We searched for the thickness of a film with (001) faces at which ScN (rock salt) had an electron affinity of 3.412 eV, allowing a deviation of 0.030 eV. All runs used PBE in ABINIT. We could only run calculations at 4.5, 6.8, 9 and 11.3 Å, so we limited the search to these settings.

Our first run was at 11.3 Å. It gave 3.509 eV. We had started at one end of the range, and the result there was already too high. Because no setting lay further out on that side, the search could only continue in the other direction. The next run used 9 Å and returned 3.425 eV. This was within the tolerance, so the search stopped here.